Sequential SevenNet-0 calculations in SevenNet 0.13.0 are used to identify, among 11 crystals of space group Pmc2_1, a crystal with a transverse speed of sound of 2.376 km/s within 0.040 km/s.

The mean atomic mass of each candidate is known beforehand and listed below.

```
candidate   mean atomic mass (u)
CoNi3Si2                      49
HfWSi2                       105
TiNi2MoSi2                    53
Mg3CoSi2O8                    23
ZrWSi2                        83
TiWSi2                        72
Ga2FeCo                       64
VCo2NiSi2                     47
TiVO4                         27
NbWSi2                        83
Ni3PtGe4                      83
```

Candidates are ordered using a trend found earlier for crystals of space group Pmc2_1, in which a higher mean atomic mass mostly goes with a lower transverse speed of sound.

The first candidate, TiNi2MoSi2, gives a transverse speed of sound of 2.731 km/s. The next candidate, TiWSi2, has a higher mean atomic mass of 72 u, chosen because the last result was too high. Its result is 2.512 km/s. Since the result is too high, the next candidate has a higher mean atomic mass. ZrWSi2, with 83 u, gives 2.370 km/s. The crystal therefore matches the target of 2.376 km/s within tolerance, after three runs.